Finding the wanted longitudinal speed of sound among crystals that contain vanadium

This exercise looks for a longitudinal speed of sound of 5.72 km/s, within 0.10 km/s, among 14 crystals that contain vanadium. Candidates are run one after the other with PET-MAD-S 1.6 in UPET. For guidance we use the mean atomic mass, which is known for all candidates:

| candidate | structure | mean atomic mass (u) |
|---|---|---|
| Ta3VB4 | Cm | 79.6 |
| V4N3O | Pm-3m | 32.7 |
| TaNb3VN5 | R3m | 58.1 |
| Sr2LuVO6 | P4/mmm | 49.7 |
| Sc4Zr2VTe2 | Amm2 | 74.3 |
| TiVSi2 | R-3m | 38.7 |
| Na2VBiO6 | R3 | 40.2 |
| TaVSi2 | R-3m | 72.0 |
| Hf2V2CN3 | C2/m | 64.1 |
| TiVGe2 | Pmmm | 61.0 |
| VCdAsO6 | P-1 | 37.1 |
| Nb2V2CN3 | Cmmm | 42.7 |
| NbV3N5 | Cm | 35.1 |
| ScVN2 | R-3m | 31.0 |

Earlier results for crystals that contain vanadium show that those with a higher mean atomic mass mostly have a lower longitudinal speed of sound. This guides the choice of the next candidate.

1. We start with TaNb3VN5 and obtain a longitudinal speed of sound of 6.27 km/s.
2. Since the value is above the target, the next choice is Hf2V2CN3, whose mean atomic mass is higher at 64.1 u. The result is 6.64 km/s.
3. Against expectation, Hf2V2CN3 moved the result away from the target. The mean atomic mass alone does not decide, and the search continues. We need a lower value and therefore a higher mean atomic mass. The next candidate, Sc4Zr2VTe2 (74.3 u), yields 4.67 km/s.
4. Drawing a straight line through the last two results gives a mean atomic mass of about 68.9 u for the target. Next, then, is TaVSi2 (72.0 u), with 5.66 km/s.

This is the crystal the search was looking for.